This section concerns the pressure needed for the band gap of LaFeO3 (R-3c) to reach 0.736 eV, within a tolerance of 0.005 eV. I ran PBE calculations in CP2K 2026.2 at successive settings. All calculations start from structures that I relaxed previously with PBEsol. Calculations can be carried out only at the following settings: 0, 2, 4 and 6 GPa.

I started the search at 2 GPa, which gave 0.769 eV. With the result above the target and no direction yet known, I tried 6 GPa next, which gave 0.697 eV. From a linear estimate through the last two points, the target should lie at roughly 3.8 GPa. I chose 4 GPa as the nearest available setting, which gave 0.733 eV. The result agrees with the target within the tolerance, and the search was complete after three runs.

Below, each of the runs described above appears in the order in which I performed it.

```
pressure (GPa),band gap (eV)
2,0.769
6,0.697
4,0.733
```